This search finds the biaxial strain in the (001) plane that gives Ge (diamond) a density of 5.27 g/cm³, within 0.01 g/cm³. Each run is a MACE-MPA-0 calculation in MACE. Only the settings -2, -1, 0, +1 and +2 % can be computed.

The search starts at 0 %, which gives 5.16 g/cm³. It is known that stretching a crystal usually lowers its density. The value so far is too low, so the search continues with -1 %, which yields 5.21 g/cm³. Drawing a straight line through the last two points puts the target near -2.2 %. At -2 %, the nearest available setting, the value is 5.27 g/cm³. This matches the target within the tolerance. The search ends here, after three runs.